The task is to find, among 8 crystals of the CsCl type, one with a Young's modulus of 120 GPa, give or take 8 GPa. Each candidate is calculated in turn with optB88-vdW in CP2K. The following table shows the volume per atom of each candidate. These values come from earlier calculations.

\begin{tabular}{lr}
\hline
candidate & volume per atom (Å³) \\
\hline
TaNb & 18.1 \\
YAg & 24.0 \\
YIn & 26.6 \\
AlRu & 13.6 \\
LaAg & 28.3 \\
InNi & 15.8 \\
RuSi & 12.9 \\
ScAg & 20.2 \\
\hline
\end{tabular}

In earlier results for crystals of the CsCl type, those with a larger volume per atom mostly had a lower Young's modulus. This rule shapes which candidate comes next.

First up is LaAg, with a result of 38 GPa. The result falls short. We turn to a crystal with a smaller volume per atom: YAg, at 24.0 Å³. Its result is 77 GPa. A straight line through the last two results puts the target at a volume per atom of about 19.3 Å³. Of the candidates left, ScAg comes nearest, at 20.2 Å³. It gives 84 GPa. The result is too low. The next pick is TaNb, with a smaller volume per atom of 18.1 Å³. It returns 117 GPa. It lies within the tolerance, so this is the crystal that was sought. The search took four runs.